Finding the strain along [010] under uniaxial stress that gives Cu3Sn (Pmmn) a chosen volume per atom

Using UPET with PET-OMAD-S, we search for the strain along [010] under uniaxial stress at which Cu3Sn (Pmmn) reaches a volume per atom of 13.740 Å³, within 0.010 Å³. Calculations are available only at the following settings: -2.4, -1.2, 0, +1.2 and +2.4 %.

The search begins at 0 %, where the result is 13.794 Å³. The value so far is too high. Since stretching a crystal usually gives it more volume, the next setting should lie on the side this indicates, so we try -1.2 %. It gives 13.735 Å³. The result lies within the tolerance, so no further runs are needed.